Finding the thickness of a film with (100) faces that gives KLaTiO4 (P4/nmm) a chosen mean nearest-neighbour distance

The task: find the thickness of a film with (100) faces at which the mean nearest-neighbour distance of KLaTiO4 (P4/nmm) comes to 2.0623 Å, within 0.0020 Å. The runs use PET-MAD-S 1.6 in UPET 0.3.1. We may pick from 3.8, 5.7, 7.6 and 9.5 Å. No other setting can be run.

We start at 7.6 Å. The result is 2.0964 Å. That is too high. One run does not show which way to go. So a second run follows at 9.5 Å. It gives 2.1054 Å. This step made things worse. A run on the other side, at 5.7 Å, gives 2.0896 Å. The change helped, but the target is not reached yet. Next is 3.8 Å, further along. It gives 2.0617 Å. That is close enough to 2.0623 Å. The search stops after four runs.